Setting the density of ZrTi3O8 (P-4m2) by adjusting the pressure

Target: a density of 4.13 g/cm³ for ZrTi3O8 (P-4m2), within 0.02 g/cm³. The pressure is varied in PBE runs with VASP 6.6.1. The only available settings are 0, 4, 8, 12 and 16 GPa.

Starting at 0 GPa gives 4.04 g/cm³. Because pressure raises the density, a value that is too low points to 8 GPa as the next setting. It gives 4.23 g/cm³. The linear estimate from the last two runs is about 3.8 GPa, so the next run is at 4 GPa, the nearest setting: 4.14 g/cm³. This is within tolerance of the target, so the search ends.